Calculations with PBEsol in GPAW are made for one candidate after another, to find which of 10 crystals of space group C2/m that contain antimony has a mean nearest-neighbour distance of 3.0557 Å within 0.0400 Å.

Each candidate's mean atomic mass is known beforehand and given in the table.

| candidate | mean atomic mass (u) |
|---|---|
| Bi2Sb2Te3Se3 | 128.12 |
| K4AgAuSb2 | 88.09 |
| Ca2BiSbO6 | 50.69 |
| Sb4N3F3 | 58.61 |
| NaTlSb2Se4 | 98.35 |
| Li3Al2Sb2 | 45.47 |
| Ga2Sb2Te3Se3 | 100.27 |
| Cs4NiPdSb4 | 118.38 |
| Sb4Te3Se3 | 110.68 |
| BiSb6 | 134.22 |

Within crystals of space group C2/m that contain antimony, earlier data show that crystals with a higher mean atomic mass mostly also have a larger mean nearest-neighbour distance. This is used to direct the search.

First, NaTlSb2Se4 is calculated, giving 2.8564 Å. As the value is below the target, Cs4NiPdSb4 is tried next, having a higher mean atomic mass (118.38 u). It yields 2.9496 Å. The value lies below the target. The next candidate has a higher mean atomic mass: Bi2Sb2Te3Se3, at 128.12 u, which gives 2.8854 Å. Contrary to expectation, the result for Bi2Sb2Te3Se3 moved away from the target. This shows that the mean atomic mass alone is not decisive. The search proceeds. Since the result is too low, BiSb6 is chosen next for its higher mean atomic mass of 134.22 u. The result is 3.0596 Å. This crystal fulfils the requirement. No further candidates are examined.